# Selection from films that contain antimony by surface energy

We search 10 films that contain antimony for one with a surface energy of 0.34 J/m² to within 0.04 J/m², computing each candidate in turn with PBEsol in GPAW.

The table lists the mean nearest-neighbour distance for every candidate, taken from previous calculations.

```
candidate	crystal structure	film	mean nearest-neighbour distance (Å)
TiGaSb(100)	Fdd2	5.3 Å	2.600
Bi3SbTe3S3(010)	Cm	6.3 Å	2.648
VSbTe4(100)	Pmn2_1	7.2 Å	2.614
B2SbAs(11-20)	R3m	8.9 Å	2.089
GaPt2Sb(100)	Pmn2_1	7.6 Å	2.512
GeSb(001)	rock salt	5.7 Å	2.710
In2BiSb(010)	P2_1/m	9.7 Å	3.004
GaIn2SbAs2(11-20)	P3m1	8.6 Å	2.575
Ga2SbAs(11-20)	R3m	6.3 Å	2.507
CaGaAgSb2(11-20)	P3m1	9.1 Å	2.758
```

The choice of the next candidate follows a trend seen in earlier results for films that contain antimony: a larger mean nearest-neighbour distance mostly accompanies a lower surface energy.

We start with GeSb(001), which gives 0.27 J/m². The value is too low. Next comes Bi3SbTe3S3(010), with a smaller mean nearest-neighbour distance of 2.648 Å, giving 0.34 J/m². The search concludes with this crystal, which matches the target.